Choosing from crystals that contain lanthanum by formation energy

To find which of 13 crystals that contain lanthanum comes within 0.10 eV/atom of a formation energy of -0.91 eV/atom, I ran PBEsol in VASP for one candidate at a time.

The volume per atom for each candidate, from earlier calculations:

```json
[
  {"candidate": "La2In8Rh", "structure": "P4/mmm", "volume per atom (Å³)": 24.4},
  {"candidate": "LaNbSe4", "structure": "C2/c", "volume per atom (Å³)": 25.7},
  {"candidate": "LaTiSnO6", "structure": "I-4", "volume per atom (Å³)": 13.4},
  {"candidate": "CsLaAu4O8", "structure": "I-4", "volume per atom (Å³)": 14.8},
  {"candidate": "La2TiNiS6", "structure": "Fm-3m", "volume per atom (Å³)": 19.1},
  {"candidate": "LaAl6", "structure": "P4/nbm", "volume per atom (Å³)": 20.2},
  {"candidate": "KLaHfTiO6", "structure": "Pm", "volume per atom (Å³)": 12.8},
  {"candidate": "LiLaPbP2", "structure": "Pmmm", "volume per atom (Å³)": 21.3},
  {"candidate": "LaCeCo2Si2", "structure": "P4mm", "volume per atom (Å³)": 18.3},
  {"candidate": "LaPt2GeAs", "structure": "Pmm2", "volume per atom (Å³)": 19.2},
  {"candidate": "NaLaZr2O6", "structure": "Cm", "volume per atom (Å³)": 13.9},
  {"candidate": "Ba2LaRuO6", "structure": "R-3", "volume per atom (Å³)": 15.4},
  {"candidate": "LaFeAs2O6", "structure": "R3m", "volume per atom (Å³)": 16.7}
]
```

Earlier results for crystals that contain lanthanum show that those with a larger volume per atom mostly have a higher formation energy. I used this to choose the candidates.

I started with La2In8Rh. Its formation energy comes out as -0.51 eV/atom. Above the target. LiLaPbP2 has a smaller volume per atom, 21.3 Å³, and gives -0.75 eV/atom. A linear estimate through the last two results puts the volume per atom at about 19.2 Å³. The nearest remaining crystal, LaPt2GeAs at 19.2 Å³, gives -0.97 eV/atom. This crystal is the one being sought, so the search ends after three runs.